Search for a target formation energy among crystals that contain titanium

Among 11 crystals that contain titanium, one with a formation energy of -2.849 eV/atom within 0.100 eV/atom is sought. Each candidate is calculated separately using PBEsol in ABINIT 10.8.3.

Values of the volume per atom from earlier calculations are available for the candidates and are summarised below.

| candidate | volume per atom (Å³) |
|---|---|
| ZrHfTiPb3O9 (P3m1) | 13.545 |
| Sr2TiSnO6 (Fm-3m) | 12.560 |
| ZrTi2Os3 (P-3m1) | 15.316 |
| TiAg4S4 (I-42m) | 21.024 |
| HfTiO4 (I4_1md) | 11.372 |
| TiMo (CsCl type) | 15.275 |
| Ti2VC3 (I4/mmm) | 9.518 |
| TiSi3O8 (Pmmm) | 8.485 |
| Ba2HfTiO6 (P4mm) | 13.528 |
| TiAlWMo (F-43m) | 15.289 |
| TiGeO3 (R-3) | 13.956 |

The choice was guided by earlier results for crystals that contain titanium, in which a larger volume per atom mostly comes with a higher formation energy.

Starting with TiGeO3, the calculated formation energy is -2.343 eV/atom. Too high a value calls for a smaller volume per atom. The next candidate, Sr2TiSnO6 with 12.560 Å³, gives -2.762 eV/atom. This crystal is therefore the one that was looked for.